# Search over share of Co replaced by Ni for the lattice parameter a of FeCo (C2/m)

Target: lattice parameter a of 8.993 Å for FeCo (C2/m), within 0.001 Å. Setting to vary: share of Co replaced by Ni. Calculations with EAM in LAMMPS. Settings are limited to 0, 8.33, 12.5 and 25 %. Other values cannot be run.

Run 1, at 25 %, gives 8.997 Å. The value from the first run was too high. That run was already at an end of the available settings. So the search moves to the one side left. Next is 12.5 %, with 8.991 Å. 12.5 % and 25 % are neighbours, and the target of 8.993 Å falls between their results. Neither is close enough. The search ends without a match. Best is 12.5 %, at 8.991 Å. Linear interpolation gives about 16.7 % for the target.